Mean nearest-neighbour distance of WO3 (P6/mmm) as a function of strain along [0001] under uniaxial stress

We want the strain along [0001] under uniaxial stress at which WO3 (P6/mmm) has a mean nearest-neighbour distance of 1.9116 Å, with a tolerance of 0.0007 Å. Each run is a PBE calculation in SIESTA 5.4.2. For this question, the set of allowed settings is fixed: -1.5, -1, -0.5 and 0 %.

We start at 0 %. The result is 1.9203 Å.

At this point the result is too high. It is known that stretching a crystal usually moves its atoms apart. Applying this, the next setting is −1 %, and the run gives 1.9113 Å. With 1.9113 Å at −1 %, the target of 1.9116 Å is met.